# Which biaxial strain in the (010) plane gives WMo3S8 (Imm2) the band gap we want

I ran PBE+D3(BJ) in VASP to find the biaxial strain in the (010) plane at which WMo3S8 (Imm2) reaches a band gap of 0.65 eV. The tolerance was 0.01 eV. I can only run it at -2, -1, 0, +1 and +2 %.

The first run, at 0 %, gives 0.80 eV. That is too high. One run doesn't show which way to go, so I made a second one at -1 %. It gives 0.82 eV.

The last step moved the result away from the target. +1 %, on the opposite side, gives 0.78 eV. Still short of the target, though in the right direction. At +2 % the result is 0.65 eV. That is within the tolerance, so the search stops here.